### The minimum direct gap of crystals of space group I-4m2 and the search for a set value

The search covers 10 crystals of space group I-4m2. Target: a minimum direct gap of 1.96 eV, within 0.10 eV. Each run is one PBEsol calculation in Quantum ESPRESSO for one candidate. Geometry: relaxed with PBE before the calculations shown here.

The mean atomic mass is already known for each candidate. The table lists it.

```
candidate    mean atomic mass (u)
Ti3Pt3SiGe2                 100.2
AlGa4N5                      37.6
Si2Ge                        42.9
ZrTiO4                       33.8
Hf2SiPbO8                    60.0
ZrHfTi2O8                    41.1
HfSi2SnO8                    40.1
AlIn2As2P                    72.9
ZrSiO4                       30.6
TaAlO4                       45.3
```

In crystals of space group I-4m2, mean atomic mass and minimum direct gap mostly move in opposite directions: a higher mean atomic mass goes with a smaller minimum direct gap. Earlier results show this, and we use it here.

First candidate: Ti3Pt3SiGe2. Result: 1.05 eV.

The result is below the target. Next: a crystal with a lower mean atomic mass, namely AlIn2As2P (72.9 u). Result: 0.35 eV.

For AlIn2As2P, the value moved the wrong way. The mean atomic mass alone does not decide the result. We continue. Since the result is too low, we choose a crystal with a lower mean atomic mass. This is ZrHfTi2O8, at 41.1 u. Its result is 3.41 eV.

A straight line through the last two results puts the target at a mean atomic mass of about 56.2 u. Of the remaining candidates, Hf2SiPbO8 comes nearest (60.0 u). It gives 1.96 eV.

The result is within the tolerance of the target. We have found the crystal.